Exercise: which of 15 crystals that contain selenium has a minimum direct gap of 5.59 eV, within 0.10 eV? The minimum direct gap is calculated with G0W0@LDA in ABINIT 10.8.3, one candidate at a time. Before these calculations, the crystal structures were relaxed with PBEsol.

Each candidate's mean atomic mass is available from the start:

| candidate | mean atomic mass (u) |
|---|---|
| MgPbSeS (P3m1) | 86 |
| Cu2Se (Pn-3m) | 69 |
| Mg3Te2Se (P3m1) | 68 |
| MgCd2Te2Se (P3m1) | 97 |
| Sr3SeO2 (P-3m1) | 62 |
| ZnCdSeS (P3m1) | 72 |
| ZnCd2SeS2 (P3m1) | 72 |
| TiPbSeO2 (P4mm) | 73 |
| Cd2SeS (P-4m2) | 84 |
| Cs2HgSe (Heusler) | 136 |
| BeSe (zinc blende) | 44 |
| Zn3Te2Se (P3m1) | 88 |
| ZnCd2Se3 (P3m1) | 88 |
| MgSe (wurtzite) | 52 |
| BaZrSeO2 (P4/mmm) | 68 |

Earlier results for crystals that contain selenium show that a higher mean atomic mass mostly goes with a smaller minimum direct gap. This guides the choice.

1. First, Cu2Se. Its minimum direct gap comes out as 2.59 eV.
2. Since the value is too low, BeSe follows, its mean atomic mass being lower at 44 u. It yields 5.59 eV.

This crystal meets the tolerance and ends the search.